A crystal with a formation energy of -0.887 eV/atom, within 0.030 eV/atom, is sought among 9 crystals that contain tantalum. One candidate at a time is calculated with SCAN in VASP 6.6.1.

For all candidates, the mean atomic mass is known in advance, as listed below.

```
candidate           mean atomic mass (u)
TiTaSi2 (Pmmm)                        71
TaVP2 (Imm2)                          73
Ta2SiC (Pmm2)                        100
TaTe4 (P4/mcc)                       138
TaNbC (P-3m1)                         95
TiTaNbN3 (P3m1)                       61
TaWN2 (P-6m2)                         98
TaN (rock salt)                       97
Ta3Ni (Cu3Au type)                   150
```

The choice of candidates is guided by earlier results for crystals that contain tantalum. In these, the formation energy is mostly higher when the mean atomic mass is higher.

For TaWN2, the first candidate, the formation energy is -0.662 eV/atom. Too high a result calls for a lower mean atomic mass. The candidate TaVP2, at 73 u, gives -0.879 eV/atom. With -0.879 eV/atom, TaVP2 meets the target of -0.887 eV/atom. The search took two runs.